Worked example: which of the crystals of space group Fmm2 has the wanted maximum zone-centre phonon frequency without LO shift

There are 10 candidates, all of them crystals of space group Fmm2. We want one with a maximum zone-centre phonon frequency without LO shift of 239 cm⁻¹, accurate to 10 cm⁻¹. The calculations use MACE-MPA-0, run in MACE 0.3.16.

Before starting, we collect the mean nearest-neighbour distance of each candidate. These results come from earlier calculations and appear in the table below.

```json
[
  {"candidate": "Al3InAg2", "mean nearest-neighbour distance (Å)": 2.7669},
  {"candidate": "La3Eu3Ga2O10", "mean nearest-neighbour distance (Å)": 2.1354},
  {"candidate": "Al3InAu2", "mean nearest-neighbour distance (Å)": 2.7306},
  {"candidate": "Al3Cu2Ru", "mean nearest-neighbour distance (Å)": 2.4371},
  {"candidate": "NbAl5AgW2", "mean nearest-neighbour distance (Å)": 2.6207},
  {"candidate": "MnCoNi2B2", "mean nearest-neighbour distance (Å)": 2.1252},
  {"candidate": "Mo10Si3Ge3", "mean nearest-neighbour distance (Å)": 2.5251},
  {"candidate": "Fe3CoB2", "mean nearest-neighbour distance (Å)": 2.1375},
  {"candidate": "TaNb7P8", "mean nearest-neighbour distance (Å)": 2.5129},
  {"candidate": "Al3Cu2Rh", "mean nearest-neighbour distance (Å)": 2.4454}
]
```

Earlier results for crystals of space group Fmm2 show a trend. Those with a larger mean nearest-neighbour distance mostly have a lower maximum zone-centre phonon frequency without LO shift. We use this to guide the choice. A first calculation for TaNb7P8 yields a maximum zone-centre phonon frequency without LO shift of 263 cm⁻¹. This is too high. So we choose a crystal with a larger mean nearest-neighbour distance: NbAl5AgW2, with 2.6207 Å. It gives 347 cm⁻¹. With NbAl5AgW2, the search took a step backwards. The mean nearest-neighbour distance is evidently not the only influence. We keep searching. We are above the target. We therefore move to a larger mean nearest-neighbour distance. The candidate Al3InAg2 has 2.7669 Å and gives 245 cm⁻¹. This lies within the tolerance. The search therefore stops at this crystal.